The biaxial strain in the (001) plane at which Na6AsPSe8 (P-4) reaches a target strain normal to the plane

The aim is to find the biaxial strain in the (001) plane at which the strain normal to the plane of Na6AsPSe8 (P-4) reaches -1.1 %, to within 0.1 %. The strain normal to the plane is calculated with PBEsol in GPAW. Calculations are available only at the following settings: -1.5, -0.75, +0.75 and +1.5 %.

Starting at -0.75 %, the result is 0.6 %.

As the result to date is too high, and because a crystal that is stretched in a plane usually gets thinner across it, the search moves to +1.5 %. This gives -1.1 %.

As this falls within the tolerance, the search is complete.